# Dependence of the minimum direct gap of ZrSn3S8 (R-3m) on the strain along [0001] under uniaxial stress

For ZrSn3S8 (R-3m), the strain along [0001] under uniaxial stress is varied until the calculated minimum direct gap equals 1.012 eV within 0.004 eV. All runs use r2SCAN+D3(BJ)-ATM in the unnamed code. Calculations are available only at the settings -0.8, 0, +0.8 and +1.6 %.

At 0 %, the first calculation yields 1.074 eV. Since the result is too high and its dependence on the setting is not yet known, a second calculation is made at +0.8 %, giving 1.042 eV.

A linear estimate from the last two results places the target near +1.55 %. The closest setting that can be used is +1.6 %, and it yields 1.010 eV. Since this value is within the tolerance of the target value, no further runs are needed.